**Finding the biaxial strain in the (100) plane at which LaNiBN (P4/nmm) reaches a target volume per atom**

We want to know at which biaxial strain in the (100) plane the volume per atom of LaNiBN (P4/nmm) comes to 13.455 Å³, allowing 0.030 Å³ either way. PBE calculations in SIESTA 5.4.2 will tell us. The available runs cover -1.5, 0, +1.5 and +3 %, and no other settings.

The calculation at -1.5 % comes out at 12.904 Å³. At this point the result is too low, and stretching a crystal usually gives it more volume. The search therefore continues with 0 %, which yields 13.102 Å³. Fitting a straight line through the last two runs gives about +2.7 % for the target. The next run is therefore at +3 %, the nearest available setting, and gives 13.470 Å³. That is close enough to the target of 13.455 Å³, and we stop after three runs.